Finding the pressure that gives Ga2InBN4 (Cm) the wanted minimum direct gap

We look for the pressure that brings the minimum direct gap of Ga2InBN4 (Cm) to 1.211 eV, to within 0.010 eV, calculating with PBEsol in SIESTA. Calculations were possible only at 0, 5, 10 and 20 GPa.

Our first run is at 0 GPa, and it comes out at 1.096 eV. Because the starting setting was already at the edge of the range, a result that is too low leaves the search with only one direction to move in. Trying 10 GPa next gives 1.216 eV. Since the result now agrees with the target within the tolerance, no further runs are needed.